### Setting the volume per atom of Sr2SnO4 (I4/mmm) by adjusting the biaxial strain in the (001) plane

The question is at which biaxial strain in the (001) plane the volume per atom of Sr2SnO4 (I4/mmm) reaches 15.01 Å³, within 0.01 Å³. I answered it with calculations using PBEsol in VASP. Runs were only possible at -0.5, 0, +0.5 and +1 %, so the answer is limited to those points.

A first run at 0 % yields 14.81 Å³.

So far the result is too low, and stretching a crystal usually gives it more volume. That points to +1 %, and running it gave 15.01 Å³. That matches 15.01 Å³ within tolerance, so the search is done.